Wanted is the share of C replaced by P at which the lattice parameter c of WMoC2 (Pmm2) comes to 5.0542 Å, give or take 0.0100 Å. The answer comes from calculations with PBEsol in GPAW. Runs are possible only at 0, 6.25, 12.5 and 25 %.

The first run, at 0 %, gives 5.0106 Å. At the extreme setting of the first run, the value is too low. This leaves settings on one side only. The search moves to 6.25 %. It gives 5.0492 Å. This is within the tolerance of the target. The search ends with two runs in total.